**Searching crystals of space group R-3m that contain iron for a target Debye temperature**

Which of 13 crystals of space group R-3m that contain iron reaches a Debye temperature of 315.1 K, within 9.0 K? We answer by computing candidates in turn with PET-OMat-S in UPET 0.3.1.

Known values of the volume per atom, from earlier calculations, are listed for each candidate in the table.

<table>
<tr><th>candidate</th><th>volume per atom (Å³)</th></tr>
<tr><td>Zr2FeAu3</td><td>18.051</td></tr>
<tr><td>AlFe6Si</td><td>11.265</td></tr>
<tr><td>Li3Fe3PdO8</td><td>10.219</td></tr>
<tr><td>CdFe6Si</td><td>12.272</td></tr>
<tr><td>GaFe6Si</td><td>11.364</td></tr>
<tr><td>Fe2CoPd</td><td>12.631</td></tr>
<tr><td>FeNiSi4</td><td>13.064</td></tr>
<tr><td>AlFeAu2O4</td><td>11.657</td></tr>
<tr><td>ZrFe6Ge4</td><td>13.553</td></tr>
<tr><td>InFe6Si</td><td>12.249</td></tr>
<tr><td>Cs2ZrFe3F12</td><td>18.460</td></tr>
<tr><td>FeNi2Pt</td><td>12.530</td></tr>
<tr><td>ZnFe6Si</td><td>11.253</td></tr>
</table>

The choice of candidates follows a trend in earlier results for crystals of space group R-3m that contain iron. There, a larger volume per atom mostly comes with a lower Debye temperature.

The first candidate is FeNiSi4. Its Debye temperature comes out as 428.7 K.

Since the value is above the target, we try Zr2FeAu3, with a larger volume per atom of 18.051 Å³. This gives 221.2 K.

This falls short of the target. The next candidate has a smaller volume per atom. We choose ZrFe6Ge4, with 13.553 Å³, which yields 383.6 K.

A total of three runs did not yield the wanted crystal. The search rule, together with these results, points to a volume per atom between 13.553 Å³ and 18.051 Å³. None of the untried candidates has a volume per atom within these bounds. The result closest to the target was that of ZrFe6Ge4, at 383.6 K.